Searching crystals of space group I-4 that contain oxygen for a target elastic constant C12

Among 11 crystals of space group I-4 that contain oxygen, one with an elastic constant C12 of 113.9 GPa, within 7.0 GPa, is sought. Candidates are calculated one at a time with MACE-MPA-0+D3(BJ) in MACE. Earlier calculations supply the volume per atom for all candidates, which are listed here.

\begin{tabular}{lr}
\hline
candidate & volume per atom (Å³) \\
\hline
Al4AsP3O16 & 15.6 \\
HfTiGe2O8 & 10.0 \\
HfGe2SnO8 & 10.5 \\
ZrSiGePbO8 & 10.8 \\
SiGeO4 & 15.4 \\
Zr2HfSnO8 & 11.5 \\
LuTaSi2O8 & 9.8 \\
Sc2TaNbO8 & 11.0 \\
ErYV2O8 & 12.0 \\
SnCO4 & 12.8 \\
KLaAu4O8 & 14.3 \\
\hline
\end{tabular}

Among crystals of space group I-4 that contain oxygen, a larger volume per atom mostly goes with a lower elastic constant C12, according to earlier results. The choice of candidate follows this.

The search starts with HfGe2SnO8, which gives 165.8 GPa. That is too high, so a crystal with a larger volume per atom comes next: Zr2HfSnO8, with 11.5 Å³. It gives 130.5 GPa. A linear estimate puts the target near a volume per atom of 12.0 Å³, so ErYV2O8, the nearest remaining at 12.0 Å³, comes next. The result is 116.5 GPa. It is therefore the crystal that was sought, and no further candidates need checking.